Aim: among 10 crystals of space group I-42m, find one with a minimum direct gap of 2.2 eV, within 0.1 eV. Candidates are calculated one by one with PBE in the unnamed plane-wave code.

The table lists the volume per atom of each candidate, as known from earlier calculations.

| candidate | volume per atom (Å³) |
|---|---|
| ZrHf2SnO8 | 11.6 |
| ZrHf2SnS8 | 21.0 |
| CaBe3O4 | 8.9 |
| Zr3HfSe8 | 24.4 |
| Li2CdGeSe4 | 25.2 |
| LaLuAl2O6 | 10.7 |
| YAl2BiO6 | 10.7 |
| ZrHf2SnSe8 | 24.5 |
| MgZn3O4 | 12.3 |
| SrCaTi2O6 | 11.8 |

The choice is guided by earlier results for crystals of space group I-42m: a larger volume per atom has mostly come with a smaller minimum direct gap.

1. The first candidate, Li2CdGeSe4, gives 1.3 eV.
2. To go up, the next choice is ZrHf2SnS8, whose volume per atom of 21.0 Å³ is smaller. It gives 1.3 eV.
3. Since the result falls short of the target, the next candidate is chosen with a smaller volume per atom. This is SrCaTi2O6, with a volume per atom of 11.8 Å³, and its calculation yields 2.2 eV.

That matches the target of 2.2 eV, so this is the crystal sought, found after three runs.